For CdTe (rock salt), the aim is a density of 7.1 g/cm³ within 0.1 g/cm³. The share of Te replaced by S is varied, and each setting is calculated with PBEsol in GPAW. Only the settings 0, 25, 50, 75 and 100 % were available for the runs.

A first calculation at 75 % gives a value of 6.5 g/cm³. This is too low, and a single run does not show which way to go. A second run at 100 % gives 6.1 g/cm³. The direction was wrong. Turning to the other side, a run at 50 % gives 6.8 g/cm³. A straight line through the last two runs reaches the target at about 29 %. The nearest available setting is 25 %, which gives 7.1 g/cm³. Since this matches the target of 7.1 g/cm³ within the tolerance, no further runs are needed.